The maximum zone-centre phonon frequency without LO shift of InP (zinc blende) should come to 295.9 cm⁻¹ (tolerance 0.8 cm⁻¹). The biaxial strain in the (001) plane is varied, and each setting is calculated with PBEsol in GPAW. Calculations are limited to -2, -1, 0, +1 and +2 %.

At 0 % the result is 298.6 cm⁻¹.

Too high so far, and one run does not show which way to go. A second run at +1 % gives 296.0 cm⁻¹.

With 296.0 cm⁻¹ at +1 %, the search ends.